At what biaxial strain in its plane does the minimum optical phonon frequency of CaH2O2 (single layer) come to 226.21 cm⁻¹, within a tolerance of 0.70 cm⁻¹? This is settled by calculations at the PBE level in VASP 6.6.1. Calculations are, however, available only at 0, +0.75, +1.5 and +3 %, so the answer must be drawn from these settings alone.

At 0 %, the calculation yields 233.08 cm⁻¹.
At the extreme setting tried first, the value came out too high. This leaves only the settings on one side of it, and of these +1.5 % is the next to be tried, yielding 226.40 cm⁻¹.
The result lies within the tolerance, so no further runs are needed.